For Sc5AlN6 (C2/m), we look for the strain along [100] under uniaxial stress that brings the volume per atom to 10.96 Å³, allowing a tolerance of 0.01 Å³. Each run is a calculation with r2SCAN in VASP 6.6.1. The calculations are limited to a fixed set of settings, namely 0, +0.75, +1.5 and +2.25 %, and no values in between are available.

At +2.25 %, the starting point, the result is 11.12 Å³. The value so far is too high. Since stretching a crystal usually gives it more volume, the next setting should lie on the side this indicates, and so we take +0.75 %, which gives 11.02 Å³. A linear estimate from the last two runs puts the target at roughly −0.15 %. The nearest setting is 0 %, which gives 10.96 Å³. That meets the tolerance, and we can stop after three runs.

In order of execution, the runs discussed so far are summarised below.

```
strain (%)	volume per atom (Å³)
2.25	11.12
0.75	11.02
0	10.96
```